Searching crystals of space group Fm-3m for a set bulk modulus

We searched 9 crystals of space group Fm-3m for a bulk modulus of 232.18 GPa within 7.00 GPa, running LDA in Quantum ESPRESSO on one candidate at a time. From earlier calculations, the candidates had the following values of mean nearest-neighbour distance:

```json
[
  {"candidate": "Li3Au", "mean nearest-neighbour distance (Å)": 2.64},
  {"candidate": "BaSrPb2O6", "mean nearest-neighbour distance (Å)": 2.28},
  {"candidate": "Li3Mg", "mean nearest-neighbour distance (Å)": 2.91},
  {"candidate": "Ca2SiGeO6", "mean nearest-neighbour distance (Å)": 1.93},
  {"candidate": "Ba2TaAlO6", "mean nearest-neighbour distance (Å)": 2.12},
  {"candidate": "Li3Cd", "mean nearest-neighbour distance (Å)": 2.78},
  {"candidate": "SrCaTi2O6", "mean nearest-neighbour distance (Å)": 2.08},
  {"candidate": "Ba2TiNbO6", "mean nearest-neighbour distance (Å)": 2.16},
  {"candidate": "BaSrTi2O6", "mean nearest-neighbour distance (Å)": 2.11}
]
```

In earlier results for crystals of space group Fm-3m, the bulk modulus was mostly lower when the mean nearest-neighbour distance was larger. The candidates were chosen with this in mind. The search began with SrCaTi2O6, at 202.70 GPa. Since the result was too low, we chose Ca2SiGeO6, with a smaller mean nearest-neighbour distance of 1.93 Å. It gave 229.15 GPa. This crystal was the one sought, which ended the search.